# A search of crystals that contain nitrogen for a given minimum direct gap

Out of 11 crystals that contain nitrogen, I looked for one with a minimum direct gap of 3.5 eV, within 0.1 eV. Each candidate was calculated in turn using HSEsol in the unnamed plane-wave code. Before these calculations, the structures were relaxed using a different method, PBE. For each candidate, the known mean atomic mass is shown in the table below.

```
candidate        mean atomic mass (u)
YSc2Ga2N5 (R3m)                    39
Y2TaNO8 (Cm)                       42
AgNO3 (R-3c)                       34
Si5GeN8 (Pm)                       23
Al3InN4 (P3m1)                     31
NbN (I4_1md)                       53
Zr3Si3N8 (P-6)                     34
GaAlN2 (Cm)                        31
ScAlN2 (C2/m)                      25
Ga3InN4 (P3m1)                     48
Sc3AlN4 (C2/m)                     27
```

Among crystals that contain nitrogen, previous results show that the minimum direct gap is mostly smaller where the mean atomic mass is higher, so the choice was guided by the mean atomic mass. The search started with Sc3AlN4, giving a minimum direct gap of 2.4 eV. The value is below the target, so the next candidate has a lower mean atomic mass. This is Si5GeN8 (23 u), which gives 5.5 eV. A linear estimate based on the last two results suggests a mean atomic mass of about 26 u. Of the remaining crystals, ScAlN2 (25 u) lies nearest to this, and its result is 3.4 eV. Since this is within the tolerance, the search ended here with the crystal that was being looked for, having needed three runs.